Which of the crystals of two elements comes closest to the wanted bulk modulus

Which of 11 crystals of two elements has a bulk modulus of 88 GPa, within 8 GPa? The bulk modulus is calculated with PBE in VASP, one candidate at a time. The table lists the volume per atom of each candidate, taken from earlier calculations.

| candidate | structure | volume per atom (Å³) |
|---|---|---|
| TiNb3 | Fm-3m | 17.79 |
| SnP | rock salt | 21.84 |
| KPb2 | cubic Laves | 37.04 |
| AlF3 | R-3c | 11.60 |
| TiO2 | fluorite | 9.42 |
| HfP | rock salt | 17.91 |
| LiGa2 | fluorite | 17.89 |
| TaN | wurtzite | 13.15 |
| CdSe | P3_221 | 26.40 |
| TiAg3 | Cu3Au type | 18.05 |
| AlMo3 | P4/mmm | 15.57 |

Earlier results for crystals of two elements show that those with a larger volume per atom mostly have a lower bulk modulus. This guides the choice. The first candidate is AlMo3. Its bulk modulus comes out as 212 GPa. This is too high, so a crystal with a larger volume per atom is next: CdSe, with 26.40 Å³. It gives 36 GPa. A straight line through the two most recent points reaches the target at a volume per atom of roughly 23.20 Å³. The nearest candidate left is SnP, at 21.84 Å³, and its result is 75 GPa. Joining the last two results by a straight line gives a volume per atom of about 20.32 Å³ for the target. TiAg3, whose volume per atom is 18.05 Å³, is the nearest remaining choice and gives 92 GPa. The result matches the target of 88 GPa within the tolerance. This crystal is the one looked for.